A density of 9.86 g/cm³, within 0.04 g/cm³, is targeted for Al3Pt2 (P-3m1) by varying the pressure. All runs were made in UPET with PET-OMat-S. Only a fixed set of settings can be used for the runs, namely 0, 4, 8, 12 and 16 GPa.

The first run, at 0 GPa, gives 9.61 g/cm³. The value so far is too low. Since pressure raises the density, the next run uses 8 GPa, which gives 10.08 g/cm³. The linear estimate based on the last two points is about 4.3 GPa. Since 4 GPa is the nearest setting that can be used, it was run next and yields 9.85 g/cm³. The target of 9.86 g/cm³ is thus met within tolerance, and the search stops here.